### Selecting among crystals that contain molybdenum by effective hole mass

Calculations with LDA in Quantum ESPRESSO are used to search 14 crystals that contain molybdenum for one with an effective hole mass of 0.77 mₑ, within 0.02 mₑ. Only one candidate is calculated at a time. The crystal structures had been relaxed with PBE+D3(BJ) before these calculations were made.

For each candidate, the band gap has been calculated previously. These values are collected in the table.

| candidate | band gap (eV) |
|---|---|
| Mo2TeSe3 (P3m1) | 0.5 |
| MoSeS (P6_3mc) | 0.6 |
| W2Mo2TeSe7 (P3m1) | 0.5 |
| MoS2 (P6_3/mmc) | 0.7 |
| WMo3S8 (Imm2) | 0.7 |
| MoSeS (R3m) | 0.6 |
| W3MoSe2S6 (Imm2) | 0.7 |
| MoTeSe (P6_3mc) | 0.5 |
| WMoSeS3 (Cm) | 0.7 |
| MoSe2 (P6_3/mmc) | 0.7 |
| W3MoSe2S6 (P3m1) | 0.7 |
| Mo4Te3Se5 (P3m1) | 0.3 |
| Mo4TeSe7 (Pm) | 0.6 |
| WMoO4 (Cm) | 0.8 |

Earlier results for crystals that contain molybdenum show that those with a larger band gap mostly have a smaller effective hole mass. This is used to guide the choice of the next candidate. The first candidate chosen is W3MoSe2S6 (P3m1). Its effective hole mass is calculated as 0.72 mₑ. A value below the target calls for a crystal with a smaller band gap. The choice falls on MoSeS (P6_3mc) (0.6 eV), which yields 0.78 mₑ. This crystal meets the target within the tolerance, and no further candidates are examined after two runs.